We want the density of HfCo2 (cubic Laves) to come to 12.88 g/cm³, give or take 0.01 g/cm³, by changing the biaxial strain in the (001) plane. Each run is a calculation with PBEsol in VASP 6.6.1. Only the following settings are available for runs: -1.5, -1, -0.5 and 0 %.

The run at -1.5 % comes first and gives 12.95 g/cm³. Our current result is too high. We know that stretching a crystal usually lowers its density, and this tells us to move to -0.5 %. There the value is 12.82 g/cm³. A straight line through the last two runs reaches the target at about -0.96 %. The nearest available setting is -1 %, which gives 12.88 g/cm³. Since this is within the tolerance, the search is finished after three runs.